### Searching crystals that contain zinc for a target effective electron mass

Among 11 crystals that contain zinc, we look for an effective electron mass of 0.511 mₑ, give or take 0.020 mₑ. The candidates are calculated one after another using PBE in CP2K 2026.2. Here is the band gap of each candidate, as found in earlier calculations.

```
candidate   structure  band gap (eV)
Zn3CdTe2S2       Cmm2          0.630
ZnHgSiS4          I-4          1.728
Mg5Zn3S8          R3m          0.634
Zn4CdS5           R3m          1.461
ZnCdF4       I4_1/amd          2.861
ZnS          wurtzite          2.020
Li2ZnSnS4       I-42m          1.683
Zn6TeSe4S        P3m1          0.301
MgZnF4        P-42_1m          4.633
HfZnO2F2          R3m          3.524
ZnSiBi2O6          R3          2.794
```

In earlier results for crystals that contain zinc, band gap and effective electron mass mostly rise together: a larger band gap tends to mean a larger effective electron mass. Our first calculation is for Mg5Zn3S8, and it gives an effective electron mass of 0.390 mₑ. The value falls short, so we look for a larger band gap. Zn4CdS5 has 1.461 eV and gives 0.158 mₑ. The result for Zn4CdS5 moved away from the target, against the rule of thumb, so the band gap is not all that counts. The search goes on. Since the result is below the target, we pick a crystal with a larger band gap, namely MgZnF4 (4.633 eV). It gives 0.508 mₑ. This is close enough, so the search ends with this crystal after three runs.